Selection of crystals that contain gallium by estimated Vickers hardness

Question: which of 16 crystals that contain gallium has an estimated Vickers hardness of 3.5 GPa, within 0.4 GPa? Method: PET-OMat-S+D3(BJ) in UPET, one candidate per run. The mean nearest-neighbour distances of the candidates come from earlier calculations. They are as follows.

| candidate | structure | mean nearest-neighbour distance (Å) |
|---|---|---|
| Al2Ga5InAs8 | Cm | 2.47 |
| Ga4In4Sb4AsP3 | P3m1 | 2.50 |
| Ga2In2Sb3As | Cm | 2.61 |
| Ga4Sb2AsP | I-42m | 2.47 |
| Ga4InAs4P | I-4 | 2.44 |
| GaAs | Pa-3 | 2.44 |
| Ga3AlAs4 | P-43m | 2.46 |
| AlGaIn4As3P3 | Cm | 2.48 |
| AlGa2In3N6 | P3m1 | 2.00 |
| Ga3InN4 | P-4m2 | 1.99 |
| Ga4In3P7 | R3m | 2.40 |
| AlGa4In2As7 | Imm2 | 2.50 |
| Al2Ga9InN12 | P31m | 1.94 |
| AlGa4InAs6 | R3 | 2.47 |
| AlGa4InN6 | R3 | 1.94 |
| GaSb | zinc blende | 2.65 |

Among crystals that contain gallium, those with a larger mean nearest-neighbour distance mostly have a lower estimated Vickers hardness. The search uses this as a guide.

The first run is for Al2Ga5InAs8. Its estimated Vickers hardness is 5.5 GPa. Too high. Ga2In2Sb3As is chosen next for its larger mean nearest-neighbour distance of 2.61 Å. The result is 3.6 GPa. The search ends with this crystal, after two runs. Its result is within the tolerance.